Finding a target ionisation energy among films that contain phosphorus

One candidate at a time, the ionisation energy of 8 films that contain phosphorus is calculated with PBE+D4 in VASP 6.6.1 until one comes to 5.60 eV, within 0.03 eV. Structure relaxation was done separately, with PBEsol, before these calculations.

From earlier calculations, the band gap values are as follows.

| candidate | crystal structure | film | band gap (eV) |
|---|---|---|---|
| GaP(110) | – | 10 Å, P at the surface | 0.942 |
| Ga2PN(100) | Pmn2_1 | 7.0 Å | 1.924 |
| InP(110) | – | 8 Å, P at the surface | 1.326 |
| Al2GaP2N(11-20) | P3m1 | 7.3 Å | 1.430 |
| In2SbP(110) | – | 8 Å, Sb at the surface | 0.505 |
| In2PN(110) | – | 8 Å, N at the surface | 0.213 |
| GaInAsP(11-20) | P3m1 | 4.1 Å | 1.744 |
| In2AsP(11-20) | R3m | 10.6 Å | 0.914 |

Trend from earlier results, limited to films that contain phosphorus: larger band gap, mostly higher ionisation energy. Candidates are picked accordingly.

Starting with In2SbP(110) gives an ionisation energy of 4.21 eV. The result falls short of the target. Next is a crystal with a larger band gap, Ga2PN(100) (1.924 eV), which gives 5.58 eV. This crystal meets the criterion, so no further candidates are checked.